The task: among 10 crystals that contain scandium, find one with a mean nearest-neighbour distance of 1.936 Å, within 0.020 Å. Each candidate is calculated in turn with RPBE in Quantum ESPRESSO. Known beforehand is the mean atomic mass of each candidate:

| candidate | mean atomic mass (u) |
|---|---|
| ScInN2 (P4/mmm) | 47 |
| ScAlN2 (P-4m2) | 25 |
| YScAl2O6 (R32) | 28 |
| ScAlN2 (P3m1) | 25 |
| YScN2 (P4/mmm) | 40 |
| ScGaN2 (P3m1) | 36 |
| ScAlO3 (R-3c) | 24 |
| ScAlN2 (R-3m) | 25 |
| ScNi2 (cubic Laves) | 54 |
| Sc2CdO4 (spinel) | 38 |

We can use a trend here. Earlier results for crystals that contain scandium show that the mean nearest-neighbour distance is mostly larger where the mean atomic mass is higher. This points to the next candidate. For Sc2CdO4, the first candidate, the calculation gives 2.162 Å. Too high. We move to a lower mean atomic mass and pick YScAl2O6 (28 u). The result is 1.964 Å. That is too high. So a crystal with a lower mean atomic mass comes next: ScAlN2 (P-4m2), whose mean atomic mass is 25 u. It gives 1.988 Å. ScAlN2 (P-4m2) did not follow the trend. Its result lies further from the target. Clearly mean atomic mass is only part of the picture. The search goes on. Since the result lies above the target, the next candidate should have a lower mean atomic mass. The crystal ScAlO3, with 24 u, gives 1.945 Å. This is within the tolerance. It is the crystal we were looking for.